At which share of Al replaced by Sc does the volume per atom of AlN (wurtzite) reach 10.694 Å³, within 0.100 Å³? Calculations with PBE in Quantum ESPRESSO answer this. Keep in mind that the crystal can be computed at 0, 16.7, 50, 83.3 and 100 % only.

At 83.3 %, the first calculation gives 12.963 Å³. The value is above the target. With only one run, the direction is not yet known, so we try 100 % as well and obtain 13.509 Å³. The linear estimate from the last two runs is about 14 %. The closest setting we can use is 16.7 %, and there the result is 11.193 Å³. The result improved without reaching the target. Continuing in the same direction to 0 % yields 10.624 Å³. No more runs are needed, since this result is within the tolerance of the target.